The goal is a maximum atomic spin moment of 3.35 μB, within 0.20 μB, among 10 crystals of four elements. Each candidate is calculated in turn, using LDA in CP2K. Before these calculations, the crystal structures were relaxed with rev-vdW-DF2. From earlier calculations, the density of states near the Fermi level of every candidate is already known:

| candidate | DOS within 0.2 eV of the Fermi level (states/eV per atom) |
|---|---|
| Cr2PIBr2 (Pmm2) | 0.309 |
| TiMnS2Br2 (Pmm2) | 0.579 |
| MnInPCl (R3m) | 0.610 |
| TiMoTe2S2 (P-6m2) | 0.748 |
| CoNiBi2O6 (P4mm) | 0.724 |
| CrBiS2Br2 (Pmm2) | 0.265 |
| Mo2GeSnTe6 (R3) | 1.298 |
| VMnBr2N2 (P-6m2) | 0.469 |
| VGe2SbTe5 (P3m1) | 0.449 |
| MnCrP2S6 (C2) | 0.265 |

Among crystals of four elements, a higher density of states near the Fermi level has mostly gone with a smaller maximum atomic spin moment in earlier results, and the search uses this as a guide.

We start with VMnBr2N2, which gives 4.55 μB.

The value lies above the target. Next is CoNiBi2O6, whose density of states near the Fermi level of 0.724 states/eV per atom is higher, and it gives 0.00 μB.

The linear estimate from the last two results is a density of states near the Fermi level of about 0.536 states/eV per atom. TiMnS2Br2, with 0.579 states/eV per atom, is nearest among those left and gives 4.08 μB.

A linear estimate based on the last two results gives a density of states near the Fermi level of about 0.605 states/eV per atom. Of the remaining crystals, MnInPCl is closest at 0.610 states/eV per atom, and its result is 3.23 μB.

The search is therefore over: this crystal meets 3.35 μB.